Which of 8 films with (11-20) faces that contain nitrogen has an ionisation energy of 5.16 eV, within 0.02 eV? Candidates were calculated one at a time using r2SCAN in the unnamed code. The structures were not relaxed in these runs. They had been relaxed earlier with PBE. Previously calculated band gaps of the candidates are listed below.

```
candidate       crystal structure    film  band gap (eV)
GaInAsN(11-20)                R3m   3.7 Å          1.538
AlGaPN(11-20)                 R3m   3.5 Å          0.909
Ga2AsN(11-20)                 R3m   7.3 Å          0.701
GaInN2(11-20)                 R3m   6.8 Å          1.046
Al5P3N2(11-20)                R3m   7.2 Å          1.903
In4P3N(11-20)                 R3m  10.2 Å          0.737
In5As4N(11-20)                R3m   6.3 Å          0.689
ScInN2(11-20)                R-3m   6.5 Å          0.246
```

For films with (11-20) faces that contain nitrogen, earlier results indicated that the ionisation energy was mostly higher where the band gap was larger. The search made use of this.

The initial candidate, GaInN2(11-20), yielded an ionisation energy of 5.55 eV.

To bring the value down, a smaller band gap was needed. In5As4N(11-20), at 0.689 eV, was calculated and returned 5.11 eV.

A straight line through the last two results put the target at a band gap of about 0.730 eV. Of the remaining candidates, In4P3N(11-20) came nearest (0.737 eV) and gave 5.36 eV.

The value was above the target. Ga2AsN(11-20) followed, with a smaller band gap of 0.701 eV, and yielded 5.15 eV.

The requirement was met, and no further crystals were examined.